Screening crystals of two elements for a target volume per atom

Among 13 crystals of two elements, a crystal with a volume per atom of 30.6 Å³, within 0.8 Å³, is sought. The candidates are calculated individually with PBE+D3(BJ) in VASP.

The mean atomic mass of each candidate is already known and is listed below.

```
candidate,mean atomic mass (u)
WS2 (P-3m1),82.7
Bi2Br3 (P-3m1),131.5
InAs (zinc blende),94.9
WSe2 (Cm),113.9
BN (P-6m2),12.4
EuS (rock salt),92.0
RuSi (CsCl type),64.6
TiC (WC type),29.9
TiAs (Cmmm),61.4
HgTe (P3_121),164.1
SiO2 (P3_221),20.0
SiC (wurtzite),20.0
ZnS (P6_3mc),48.7
```

Previous calculations on crystals of two elements show that a larger volume per atom is mostly found together with a higher mean atomic mass. The next candidate is chosen with this in mind.

WSe2 is calculated first. Its volume per atom is 19.8 Å³.

Since the value falls short of the target, the next candidate has a higher mean atomic mass. This is HgTe (164.1 u), which yields 30.3 Å³.

This is the crystal that was sought, and the search ends here.